# Selecting from crystals that contain oxygen by refractive index

This section searches 11 crystals that contain oxygen for a refractive index of 2.742, within 0.040. Each candidate is calculated in turn with PBE in Quantum ESPRESSO 7.5. Atomic positions and cells were relaxed beforehand with LDA.

The band gap of each candidate is known from earlier calculations. The table lists these values.

\begin{tabular}{lrr}
\hline
candidate & structure & band gap (eV) \\
\hline
TiO2 & P4\_2/mnm & 1.930 \\
CaZnO2 & P3m1 & 1.756 \\
HfO2 & P4\_2/mnm & 4.197 \\
SiO2 & P3\_221 & 6.028 \\
TiO2 & Fd-3m & 3.435 \\
CaTiO3 & P4mm & 2.259 \\
PbTiO3 & P4mm & 1.622 \\
BaTiO3 & P4mm & 1.914 \\
HfO2 & P4\_2/nmc & 4.810 \\
HfSiO4 & I-4m2 & 4.245 \\
SrTiO3 & P4mm & 1.952 \\
\hline
\end{tabular}

For crystals that contain oxygen, earlier results link band gap and refractive index. A higher value of one mostly comes with a lower value of the other. The choice of candidates follows this.

Candidate 1 is HfSiO4, with a refractive index of 1.946.

The result is too low. So the search turns to a smaller band gap. The choice is PbTiO3, at 1.622 eV. Its result is 2.720.

This is within the tolerance. This crystal is the one sought.